The minimum direct gap of TiSi2C3 (I-4m2) as a function of biaxial strain in the (001) plane

We look for the biaxial strain in the (001) plane that brings the minimum direct gap of TiSi2C3 (I-4m2) to 1.789 eV, to within 0.006 eV, calculating with GLLB-SC in GPAW. The crystal structures had been relaxed with PBEsol before these calculations. Only the settings 0, +1, +2 and +3 % were available for the calculations.

We start at 0 %, which gives 1.752 eV. Our first run used the outermost setting there is, and the value it gave is too low. That leaves just one side to explore, so we move on to +1 %, which yields 1.778 eV. That moved in the right direction, though not far enough. The next run is further on, at +2 %, with 1.809 eV. Neither +1 % nor +2 % brings the result within the tolerance, although the target of 1.789 eV lies between the two, and no setting sits between them. The best we can do is +1 %, which gives 1.778 eV. Drawing a straight line between the two results, the target would be reached at about +1.4 %.